I searched 13 crystals of three elements for a maximum zone-centre phonon frequency without LO shift of 570.6 cm⁻¹ within 30.0 cm⁻¹. The maximum zone-centre phonon frequency without LO shift of each candidate was computed individually with optPBE-vdW in VASP 6.6.1. The mean atomic mass of each candidate is already known and is listed below.

| candidate | mean atomic mass (u) |
|---|---|
| Pb3Te2Se (P-3m1) | 159.3 |
| Mg2TaN3 (C2/m) | 45.3 |
| La2BiTe (I4_1/amd) | 153.6 |
| SrAgO2 (P4/mmm) | 56.9 |
| ZrHfN2 (P6_3/mmc) | 74.4 |
| HfNbN2 (P6_3/mmc) | 74.9 |
| CdGeN2 (R-3m) | 53.3 |
| SiPbO3 (cubic perovskite) | 56.7 |
| Ga2TeSe2 (R3m) | 85.0 |
| SiSbTe3 (R-3) | 106.5 |
| NbAlO4 (P2_12_12) | 30.6 |
| InAg2Au (P4/mmm) | 131.9 |
| Sn3TeSe5 (R3) | 97.6 |

Among crystals of three elements, a higher mean atomic mass has mostly gone with a lower maximum zone-centre phonon frequency without LO shift in earlier results. This guided the choice of candidates. I began with HfNbN2, which gave 517.6 cm⁻¹. As the result was below the target, the next candidate needed a lower mean atomic mass. ZrHfN2, with 74.4 u, gave 569.8 cm⁻¹. This crystal is the one that was sought, and the search ended after two runs.